We look for a crystal among 9 crystals that contain titanium with a volume per atom of 17.20 Å³. A deviation of up to 0.20 Å³ is accepted. Each candidate is calculated separately with SIESTA at the optB88-vdW level. Each candidate comes with a known mean atomic mass, shown here.

| candidate | structure | mean atomic mass (u) |
|---|---|---|
| BaTi2PbO6 | R3m | 53.6 |
| Ti2I2BrCl3 | Pm | 67.0 |
| ZrTi2TaSi4 | Cmmm | 60.0 |
| TiSi | Cmmm | 38.0 |
| TiCoSb | half-Heusler | 76.2 |
| TiO2 | P4_2/nmc | 26.6 |
| TiTa2Si4Ge2 | C222 | 74.2 |
| TiZnNi2 | Pmmm | 57.7 |
| TiAlCu2 | P4mm | 50.5 |

The choice is guided by earlier results for crystals that contain titanium. They show that a higher mean atomic mass mostly comes with a larger volume per atom.

For TiO2, the first candidate, we get 10.04 Å³. The value falls short. TiAlCu2 has a higher mean atomic mass, namely 50.5 u. We calculate it and get 13.92 Å³. The last two results suggest, by a straight line, a mean atomic mass of about 70.7 u. Among those left, TiTa2Si4Ge2 is nearest with 74.2 u. It yields 15.39 Å³. The result is below the target. The next candidate should have a higher mean atomic mass. We take TiCoSb, whose mean atomic mass is 76.2 u, and get 17.21 Å³. This crystal matches the target within the tolerance. The search is done.